Screening sheets that contain aluminium by electron affinity

Question: which of 12 sheets that contain aluminium has an electron affinity of 3.900 eV, within 0.090 eV? We calculate the electron affinity one candidate at a time, using PBE in VASP. Earlier calculations cover the band gap of each candidate. The values are collected in this table.

| candidate | band gap (eV) |
|---|---|
| Al4Se3S | 2.0 |
| AlInCdSe4 | 0.4 |
| Al3BN4 | 2.9 |
| Ga3AlN4 | 2.4 |
| AlHS2 | 2.0 |
| Al2BN3 | 3.2 |
| AlI3 | 2.4 |
| Al2Ge2S5 | 0.1 |
| Al4Ga2Se3S3 | 2.1 |
| Al2NCl | 2.5 |
| LiAlBr4 | 3.2 |
| LiAlI4 | 1.7 |

In earlier results for sheets that contain aluminium, candidates whose band gap is larger mostly have an electron affinity that is smaller. We rely on this when choosing.

We start with Al3BN4. The result is 2.402 eV. The value falls short. LiAlI4 has a smaller band gap, namely 1.7 eV. We calculate it and get 4.309 eV. This is too high. So we pick a crystal with a larger band gap: Al4Se3S, at 2.0 eV. It gives 3.909 eV. This crystal matches the target within the tolerance. The search is done.